Matching a required volume per atom within a set of crystals of three elements

Calculations with rVV10 in the unnamed plane-wave code were run on one candidate at a time to find which of 9 crystals of three elements had a volume per atom of 19.8 Å³, within 0.6 Å³.

Each candidate is listed below with its mean atomic mass, which was known before the search.

\begin{tabular}{lrr}
\hline
candidate & structure & mean atomic mass (u) \\
\hline
BiSbTe3 & C2/m & 142.71 \\
MoSeS & Pnma & 68.99 \\
CrReS4 & P-6m2 & 61.07 \\
Si7GeC8 & P3m1 & 22.83 \\
SrPbO2 & P4mm & 81.70 \\
TeH6C8 & P2\_1 & 15.32 \\
Ge2TeS & P2\_1/m & 76.23 \\
PdSeS & Pca2\_1 & 72.48 \\
AgNO2 & Imm2 & 38.47 \\
\hline
\end{tabular}

Earlier results for crystals of three elements showed that those with a higher mean atomic mass mostly had a larger volume per atom. This guided the choice of candidates.

The first calculation, for BiSbTe3, gave 35.1 Å³. Since the last result exceeded the target, MoSeS was tried next, as its mean atomic mass of 68.99 u was lower. It gave 20.1 Å³. Its result lay close enough to the target of 19.8 Å³, so this was the crystal that was looked for.